This search concerns InSnTe2 (P4/mmm) and its volume per atom. The target is 30.70 Å³, with a tolerance of 0.04 Å³. The setting to vary is the biaxial strain in the (001) plane, and the runs use PBEsol in VASP. Calculations are available only at -1, -0.5, 0, +0.5 and +1 %.

At 0 %, the first run gives 30.20 Å³. The last value was too low. It is known that stretching a crystal usually gives it more volume. We therefore try +0.5 %. With this setting the result is 30.43 Å³. A straight line through the two latest runs suggests about +1.09 %. The run is made at +1 %, the closest available setting. It gives 30.69 Å³. This value is close enough to 30.70 Å³. The search ends after three runs.